Search among crystals that contain nitrogen for a given mean nearest-neighbour distance

Target: a mean nearest-neighbour distance of 2.1445 Å within 0.0200 Å. Candidates: 12 crystals that contain nitrogen. Calculations: PET-OMAD-S, UPET 0.3.1, one at a time. Each candidate, with its mean atomic mass, which is already known:

```
candidate    structure  mean atomic mass (u)
HfTi3CN3           R3m                    47
TiGaN2          P4/mmm                    36
Hf4CN2            Cmme                   108
InBAsN             R3m                    54
ScAlIn2N4           Pm                    45
ScAl2InN4          I-4                    34
AlGa3As2N2          Pm                    52
In5As2PN2          R3m                    78
B5P3N2            Imm2                    17
Zn3MoN4             Pm                    44
GaInAsN     I2_12_12_1                    68
HfGe2N4             Pm                    54
```

Trend for crystals that contain nitrogen from earlier results: higher mean atomic mass, mostly larger mean nearest-neighbour distance. The candidates are chosen accordingly. First, AlGa3As2N2. Result: 2.0745 Å. Too low. Next candidate, higher in mean atomic mass: HfGe2N4 (54 u), with 1.8672 Å. The result for HfGe2N4 moved away from the target, against the rule of thumb. So mean atomic mass is not all that counts. The search continues. Since the last result is too low, the next candidate has a higher mean atomic mass: In5As2PN2, at 78 u, giving 2.3555 Å. A straight line through the last two results puts the target at a mean atomic mass of about 68 u. Nearest among those left: GaInAsN (68 u), which gives 2.1627 Å. The result matches the target 2.1445 Å, so this is the crystal looked for. The search stops after four runs.